We look for a crystal with a density of 8.71 g/cm³, allowing 0.20 g/cm³, among 13 crystals of space group I4/mmm. One candidate at a time is calculated with PBE in VASP.

For all candidates the mean atomic mass is known beforehand. The table below gives it.

```
candidate   mean atomic mass (u)
TiNb4N5                     49.0
Fe4Pd                       66.0
Mn3Al                       47.9
TmFe2Ge2                    85.2
Hf4N3                      108.0
Lu2Sc2As3P                  86.9
K2MgF4                      25.5
Sr3Mo2O7                    47.2
TiIn2                       92.5
Zn3Sn                       78.7
Ba2HfS4                     83.1
YPd2Si2                     71.6
LaRu2As2                    98.2
```

Within crystals of space group I4/mmm, the density has mostly been higher where the mean atomic mass is higher, according to earlier results. This rule, limited to crystals of space group I4/mmm, steers the choice of candidates.

The first calculation, for Mn3Al, gives a density of 6.34 g/cm³. The result falls short, and the next choice is Fe4Pd, whose mean atomic mass of 66.0 u is higher. It yields 8.64 g/cm³. The search ends with Fe4Pd, whose value of 8.64 g/cm³ meets the target of 8.71 g/cm³. It took two runs.